**Screening crystals of space group Pmm2 for a target formation energy**

In this example we search 9 crystals of space group Pmm2 for one with a formation energy of −0.72 eV/atom, within 0.04 eV/atom. Each candidate's formation energy is calculated in turn with optB88-vdW in SIESTA 5.4.2. Before we begin, it helps to look at the mean nearest-neighbour distance of each candidate, known from earlier calculations.

```
candidate    mean nearest-neighbour distance (Å)
ZrNbSn2O6                                   2.08
Ni2SI2O                                     2.37
AlGaCu6                                     2.59
Ni3Cu3Sn2                                   2.58
CoAg2Au                                     2.80
Ni2SBr2O                                    2.23
Ni2SCl2O                                    2.16
In2CuAg3Au2                                 2.82
In2Cu3Ag3                                   2.69
```

A helpful pattern from earlier results on crystals of space group Pmm2 is that a larger mean nearest-neighbour distance usually comes with a higher formation energy. We follow it when choosing.

We start with Ni2SCl2O, whose formation energy comes out as −0.81 eV/atom. That is too low, so we pick a crystal with a larger mean nearest-neighbour distance: Ni2SBr2O, whose mean nearest-neighbour distance is 2.23 Å. It gives −0.73 eV/atom. That is close enough to the target of −0.72 eV/atom, so the search ends with this crystal.